Out of 10 crystals that contain sulfur, we want the one with a band gap of 1.98 eV, within 0.04 eV. Candidates are calculated in turn with B3LYP, using the unnamed code. The crystal structures were relaxed beforehand with PBE+D3(BJ), a different method from the one used here.

The mean atomic mass of each candidate is already known and listed here.

| candidate | structure | mean atomic mass (u) |
|---|---|---|
| SnS2 | CdI2 type | 61 |
| Al2In2Se3S | P3m1 | 69 |
| TiPtSe2S2 | P2/m | 78 |
| PtSnSe2S2 | P2/m | 89 |
| AlGaIn2Se3S | P3m1 | 74 |
| HfPtSe2S2 | P2/m | 99 |
| ZrPtSe2S2 | P2/m | 85 |
| Al3GaIn4Se6S2 | P3m1 | 72 |
| Ga2In2Se3S | P3m1 | 80 |
| AlGa3In4Se6S2 | P3m1 | 77 |

In earlier results for crystals that contain sulfur, the band gap was mostly smaller where the mean atomic mass was higher. This tells us which candidate to try next. For HfPtSe2S2, the first candidate, the band gap is 1.47 eV. Too low. We move to a lower mean atomic mass and take PtSnSe2S2, with 89 u, which gives 1.28 eV. Against the rule of thumb, PtSnSe2S2 landed further from the target. The mean atomic mass clearly is not the whole story, so we keep going. Since that is too low, we choose Al3GaIn4Se6S2, with a lower mean atomic mass of 72 u, and obtain 2.08 eV. From the last two results, a straight line gives a mean atomic mass of about 74 u. Closest among the rest is AlGaIn2Se3S at 74 u, which gives 1.95 eV. That is close enough to 1.98 eV. This crystal is the answer, and the search took four runs.